### Reaching a target volume per atom in BiI (C2/m) by varying the biaxial strain in the (100) plane

The question: at which biaxial strain in the (100) plane does the volume per atom of BiI (C2/m) reach 42.360 Å³, within 0.080 Å³? Calculations with PET-MAD-S 1.6+D3(BJ) in UPET answer it. Runs are available only at 0, +1.2, +2.4 and +3.6 %.

First run: at 0 %, the result is 40.666 Å³.

So far the value is too low. We know that stretching a crystal usually gives it more volume. The search therefore moves to +1.2 %. The result is 41.205 Å³.

The last two runs define a straight line. That line hits the target at roughly +3.8 %. The run at +3.6 %, the nearest setting, gives 42.325 Å³.

The result is close enough to 42.360 Å³. The search is complete after three runs.